Using PBEsol in GPAW, we search for the share of In replaced by Al that gives GaIn5Se6 (single layer) a mean nearest-neighbour distance of 2.452 Å, within 0.002 Å. The settings available for the runs were 0, 40, 60, 80 and 100 %, and no others.

At 80 %, the first calculation gives 2.455 Å.

This is too high, but a single point does not show the direction, so we make a second run at 40 %. The result is 2.499 Å.

Wrong direction, so we switch to 100 % on the other side and get 2.446 Å.

The results for 80 % and 100 %, two neighbouring settings, bracket the target of 2.452 Å, but each lies outside the tolerance. The nearest is the one for 80 %, which gives 2.455 Å. A straight line between the two results crosses the target at about 87 %.